## Strain along [0001] under uniaxial stress as a control parameter for the uniaxial stress of ZnS (R3m)

The target is a uniaxial stress of 2.0 GPa for ZnS (R3m), with an accepted deviation of 0.2 GPa. The required strain along [0001] under uniaxial stress is found from a series of PBEsol calculations in VASP 6.6.1. Runs are restricted to the settings -1.5, -0.75, +0.75 and +1.5 %.

The search is started at -1.5 %, where -1.9 GPa is found. The value obtained so far is too low. Since more stretching needs more tensile stress, the next run is made with -0.75 %, which gives -0.9 GPa. The last two runs are joined by a straight line, which meets the target at roughly +1.43 %. A run at +1.5 %, the nearest available setting, yields 1.9 GPa. This result is accepted as within the tolerance, and the search is concluded.